A search through crystals that contain titanium for a given Debye temperature

We search 10 crystals that contain titanium for a Debye temperature of 579.65 K, within 10.00 K. Each candidate needs its own calculation. These use MACE-MPA-0 in MACE.

The table below lists the volume per atom of each candidate from earlier calculations.

| candidate | volume per atom (Å³) |
|---|---|
| Zr3Ti3MoN7 (Cm) | 10.90 |
| Sr2HfTiO6 (P4/m) | 13.10 |
| TiCo2Ir (P4/mmm) | 12.73 |
| ZrHfTiGeO8 (Pmmm) | 11.61 |
| ZrHfTiS6 (P3m1) | 17.65 |
| ZrTi2N3 (C2/m) | 10.58 |
| Ti2Mo2CN3 (Imm2) | 10.05 |
| Ti12AlIn3N4 (Im-3m) | 14.70 |
| Sr2HfTiO6 (P4/mmm) | 13.28 |
| Sr2TiRuS6 (I4/m) | 20.80 |

Earlier results for crystals that contain titanium show a trend. Those with a larger volume per atom mostly have a lower Debye temperature. We use this to choose the next candidate.

Sr2HfTiO6 (P4/m) is calculated first. Its Debye temperature is 560.37 K. The last result is too low. We therefore try TiCo2Ir, whose volume per atom of 12.73 Å³ is smaller. This gives 416.78 K. Against the rule of thumb, TiCo2Ir moved the result away from the target. So the volume per atom does not explain everything. The search continues. We are below the target. Next is Ti2Mo2CN3, with a smaller volume per atom of 10.05 Å³. Its result is 647.91 K. Draw a straight line through the last two points. It meets the target at a volume per atom of about 10.84 Å³. We take Zr3Ti3MoN7, with 10.90 Å³, which gives 604.24 K. A linear estimate from the last two results points to a volume per atom near 11.38 Å³. The closest remaining candidate is ZrHfTiGeO8 (11.61 Å³). The result is 583.84 K. The result is close enough to the target. This crystal is the answer.